In this part we want to find the pressure at which the maximum zone-centre phonon frequency without LO shift of ZnSe (wurtzite) reaches 224.2 cm⁻¹, within 1.0 cm⁻¹. To answer this we ran calculations with PET-OMAD-S in UPET. Only the settings 0, 1, 2, 3 and 4 GPa were possible for the runs.

The first run, at 4 GPa, gives 235.5 cm⁻¹. The value from the first run, at the extreme setting, was too high. With only one direction left to go, we moved on to 2 GPa. This run gave 224.4 cm⁻¹. That lies within the tolerance of the target, so no more runs are needed.